The task is to find which of 11 crystals that contain indium has a band gap of 1.6 eV, within 0.2 eV. For this, the band gap of one candidate after another is calculated with PBEsol, using CP2K. The crystal structures used here had been relaxed beforehand with a different method, r2SCAN.

For all candidates, the mean atomic mass is known in advance. It is given in the table below.

```
candidate            mean atomic mass (u)
InAg2SbO5 (P4mm)                       59
Al3In2N5 (R3m)                         38
ScAl2InN4 (P2/m)                       34
LuAl2InAs4 (P4/mmm)                    80
InNO4 (P3_121)                         32
In4Te5S (Cm)                          113
Al3In3As2N4 (P3m1)                     53
In8P3N5 (P3m1)                         68
Sc2AlInO6 (R3)                         33
AlIn5WO12 (P1)                         51
Sr2TaInO6 (I4/m)                       57
```

Earlier results for crystals that contain indium show that those with a higher mean atomic mass mostly have a smaller band gap. This is used to guide the choice of the next candidate.

To begin with, the band gap of Sc2AlInO6 is calculated. It is 3.8 eV.

This result is too high, so a crystal with a higher mean atomic mass is chosen next: In8P3N5, whose mean atomic mass is 68 u. It gives 0.0 eV.

If a straight line is drawn through the last two results, the target is expected at a mean atomic mass of about 53 u. The closest candidate left is Al3In3As2N4 (53 u), for which 0.0 eV is obtained.

The result lies below the target. For this reason ScAl2InN4 is taken next, as its mean atomic mass is lower (34 u). A value of 1.8 eV is obtained.

The target, 1.6 eV, is met within the tolerance, so the search ends with this crystal after four runs.